The aim of this experiment is to find the biaxial strain in the (0001) plane at which WMo2 (CdI2 type) has a volume per atom of 15.79 Å³, with a tolerance of 0.02 Å³. The runs use PET-MAD-S 1.6 in UPET. We can perform runs at -1, -0.5, 0, +0.5 and +1 %, but at no other settings.

We begin at 0 %, which yields 15.89 Å³. The present result is too high, and stretching a crystal usually gives it more volume. This points to -1 % as the next setting. There the value comes out at 15.70 Å³. The last two runs, joined by a straight line, point to roughly -0.53 %. The closest setting that can be used is -0.5 %, and it yields 15.79 Å³. The deviation from the target is now within the tolerance. The search therefore ends after three runs.